Calculations with SevenNet-0+D3(BJ) in SevenNet were used to find the share of Se replaced by S that brings the mean nearest-neighbour distance of BiSbTe2Se (single layer) to 2.9548 Å within 0.0020 Å. The computed settings are restricted to 0, 25, 50, 75 and 100 %.

The initial calculation at 75 % yields 2.9391 Å.

As the value is below the target and its dependence on the setting is not yet known, a further run was made at 50 %, yielding 2.9446 Å.

Drawing a straight line through the last two points places the target at about 4 %. The run at 0 %, the nearest available setting, gives 2.9787 Å.

A straight line through the last two runs reaches the target at about 35 %. The nearest available setting is 25 %, which gives 2.9557 Å.

With this result inside the tolerance, the search is complete. It required four runs.